This entry determines, by calculations with PET-OMat-S in UPET, the biaxial strain in the (001) plane that brings the volume per atom of GaCuSeS (Cc) to 20.78 Å³ within 0.02 Å³. Only the settings -0.75, 0, +0.75 and +1.5 % may be used for the runs.

A first run at +0.75 % gives 20.90 Å³.

The search has so far produced a value that is too high. Because stretching a crystal usually gives it more volume, it proceeds to 0 %, where the result is 20.78 Å³. That result lies within the tolerance, and the search is complete.